# Biaxial strain in the (111) plane as a control on the minimum direct gap of InP (zinc blende)

We sought the biaxial strain in the (111) plane at which the minimum direct gap of InP (zinc blende) reached 1.005 eV to within 0.020 eV, using HSE06@PBE calculations in GPAW. The geometries used here came from an earlier relaxation with PBEsol. Only the settings -1, 0, +1 and +2 % were accessible to the calculations.

At +1 %, the first result was 1.171 eV. Too high, with no direction known from one run: the next run was at 0 % and gave 1.332 eV. From a straight line through the last two points, the target lay at about +2.0 %. The run at +2 %, the nearest setting, gave 1.000 eV. This met the target of 1.005 eV within the tolerance after three runs in total.